A target effective electron mass among crystals that contain germanium

Which of the 10 crystals that contain germanium has an effective electron mass of 0.15 mₑ, within 0.02 mₑ? We calculate the effective electron mass of one candidate after another with r2SCAN+D3(BJ) in VASP 6.6.1. Before these calculations, the structures were relaxed with r2SCAN, which is not the method used for the values themselves.

For reference, the table lists the minimum direct gap of each candidate, taken from earlier calculations.

```
candidate    structure  minimum direct gap (eV)
CsKGe2Br6           Pm                    3.567
CsNaGe2Br6          Pm                    3.451
SiGeSn2O8         Pmmm                    1.812
Ge4Se7S             C2                    2.324
Si2GeSnO8           P3                    3.656
Hg2Ge2N3Cl3         R3                    0.641
MgGeN2             R3m                    0.663
Mg2GeO4          P-3m1                    4.275
Mg2GeSnO6           Cc                    2.856
CsRbGe2Br6          Pm                    3.669
```

Within crystals that contain germanium, those with a larger minimum direct gap have in earlier results mostly shown a larger effective electron mass, so the minimum direct gap serves as a guide when choosing among the candidates.

The search starts with SiGeSn2O8, for which the result is 0.25 mₑ. That is too high, so the next candidate should have a smaller minimum direct gap: MgGeN2, with 0.663 eV, which gives 0.16 mₑ. This crystal satisfies the target of 0.15 mₑ, which ends the search.